At which biaxial strain in the (001) plane does the strain normal to the plane of SiO2 (rutile) come to 0.604 %, within a tolerance of 0.100 %? This is established through calculations with PBE using Quantum ESPRESSO. Only the settings -2.4, -1.2, +1.2 and +2.4 % are accessible to calculation.

The starting point is +2.4 %, which gives -1.141 %.

The result so far is too low. The relation that a crystal that is stretched in a plane usually gets thinner across it determines the side on which the search continues, and the calculation at -1.2 % yields 0.645 %.

The result is therefore close enough to the target of 0.604 %, and the search ends after two runs.

An interpolation between the runs indicates that exactly 0.604 % corresponds to about -1.12 %.